Calculations with PBE in CP2K are used to find the biaxial strain in the (001) plane at which the volume per atom of Ba2ScNbO6 (P4/mmm) comes to 14.2 Å³, within 0.1 Å³. Calculations can be run only at the settings -1.6, -0.8, 0, +0.8 and +1.6 %, so the answer has to be taken from among these values.

At 0 %, the first run yields 14.5 Å³.

Here the value is too high, and stretching a crystal usually gives it more volume. This points to -1.6 % as the next setting, which yields 14.2 Å³.

The result lies within the tolerance, and the search stops here.